The minimum direct gap of 9 films with (11-20) faces that contain sulfur is computed candidate by candidate at the PBEsol level in the unnamed code until a value of 0.24 eV within 0.06 eV is obtained.

For each candidate, the mean nearest-neighbour distance obtained in earlier calculations is summarised in the table below.

```
candidate           crystal structure                    film  mean nearest-neighbour distance (Å)
Hg2SeS(11-20)                    P3m1                   8.5 Å                                2.508
CuSiAsS(11-20)                    R3m                   3.8 Å                                2.179
K2SBr2O5(11-20)                     –  12 Å, S at the surface                                1.946
Hg5Ge3Pb2S5(11-20)                  –  9 Å, Pb at the surface                                2.541
ScInS2(11-20)                P6_3/mmc                   5.5 Å                                2.558
Cd4TeS3(11-20)                   R-3m                   7.8 Å                                2.571
Zn4Se3S(11-20)                    R3m                   5.9 Å                                2.347
Cd4As2S(11-20)                   P3m1                  11.1 Å                                2.507
CdHgTeS(11-20)                    R3m                   6.5 Å                                2.559
```

Earlier results for films with (11-20) faces that contain sulfur show that a larger mean nearest-neighbour distance mostly goes with a smaller minimum direct gap, and this trend is used to guide the choice of candidates.

1. ScInS2(11-20) is calculated first and gives 0.90 eV.
2. Since this result is too high, a crystal with a larger mean nearest-neighbour distance is selected next: Cd4TeS3(11-20), with 2.571 Å, which gives 0.21 eV.

This crystal is therefore the one sought, and the search was ended after two runs.